We searched 12 crystals with the cubic perovskite structure for one with a bulk modulus of 95 GPa, within 6 GPa. Each candidate was calculated in turn with PET-MAD-S 1.6 in UPET 0.3.1.

The table below lists the volume per atom of each candidate from earlier calculations.

<table>
<tr><th>candidate</th><th>volume per atom (Å³)</th></tr>
<tr><td>PbZrO3</td><td>14.364</td></tr>
<tr><td>SrTiO3</td><td>11.916</td></tr>
<tr><td>PbTiO3</td><td>12.178</td></tr>
<tr><td>BaZrO3</td><td>14.842</td></tr>
<tr><td>TlPbI3</td><td>49.099</td></tr>
<tr><td>KTaSe3</td><td>26.229</td></tr>
<tr><td>KMgF3</td><td>12.564</td></tr>
<tr><td>RbPbI3</td><td>50.548</td></tr>
<tr><td>MgSnO3</td><td>12.606</td></tr>
<tr><td>BaTiO3</td><td>12.739</td></tr>
<tr><td>NaMoS3</td><td>21.330</td></tr>
<tr><td>CsSnF3</td><td>21.132</td></tr>
</table>

Among crystals with the cubic perovskite structure, a larger volume per atom mostly goes with a lower bulk modulus, according to earlier results. This trend guided the search.

The first calculation, for PbTiO3, gives 176 GPa. To lower the result, we chose KTaSe3, whose volume per atom is larger (26.229 Å³). This gives 72 GPa. A straight line through the last two results points to a volume per atom near 23.122 Å³. The nearest candidate left is NaMoS3 (21.330 Å³), and it gives 93 GPa. The result lies within the tolerance. This crystal is the one sought for a target of 95 GPa, found after three runs.